**Target longitudinal speed of sound among crystals of four elements**

Which of 15 crystals of four elements has a longitudinal speed of sound of 4.1 km/s, to within 0.2 km/s? Calculations with PBEsol in VASP, one candidate at a time, answer this. The table below lists the volume per atom for each candidate, taken from earlier calculations.

\begin{tabular}{lrr}
\hline
candidate & structure & volume per atom (Å³) \\
\hline
AlIn2AsN2 & Imm2 & 17.1 \\
Al2GaInSb4 & R3m & 30.4 \\
LaNi2B2C & I4/mmm & 11.4 \\
Li2Zn2AsP & P-4m2 & 16.1 \\
Ge4TeSe2S & Pmmm & 22.0 \\
AlGaIn2Se6 & P-6m2 & 24.3 \\
YSc2InN4 & Pmm2 & 12.3 \\
NbIn2SbO8 & Cm & 14.3 \\
GaInCu2Te4 & I-4 & 28.2 \\
Al3GaSb2As2 & P-4m2 & 25.8 \\
ZnBeHgTe3 & P3m1 & 28.0 \\
TiAlIrRu & F-43m & 13.7 \\
Mg6TeSeO12 & R-3 & 10.7 \\
RbGe2AsBr2 & P-6m2 & 27.3 \\
V2WCN2 & P3m1 & 9.1 \\
\hline
\end{tabular}

Previous results for crystals of four elements point to a trend: a larger volume per atom mostly comes with a lower longitudinal speed of sound. The search follows this trend.

A first calculation, for Ge4TeSe2S, yields a longitudinal speed of sound of 4.7 km/s.

Too high, then, so we look for a larger volume per atom and pick AlGaIn2Se6 (24.3 Å³). The result is 4.0 km/s.

This is the crystal in question, found after two runs.